The task is to find the strain along [111] under uniaxial stress that gives HfN (rock salt) a volume per atom of 11.466 Å³ within 0.006 Å³. Each run is a vdW-DF3-opt1 calculation in Quantum ESPRESSO. We can run the calculations at -0.8, 0, +0.8 and +1.6 % and at no other setting.

The first run is at 0 % and gives 11.421 Å³. So far the value is too low. The next setting follows from the fact that stretching a crystal usually gives it more volume, which points to +1.6 %. Its result is 11.485 Å³. Drawing a straight line through the last two results gives roughly +1.12 %. The next run is at +0.8 %, the nearest available setting, and gives 11.454 Å³. The target of 11.466 Å³ lies between the results for the neighbouring settings +0.8 % and +1.6 %, but neither is within the tolerance. The closer one is +0.8 %, at 11.454 Å³. A straight line between the two results reaches the target at about +1.11 %.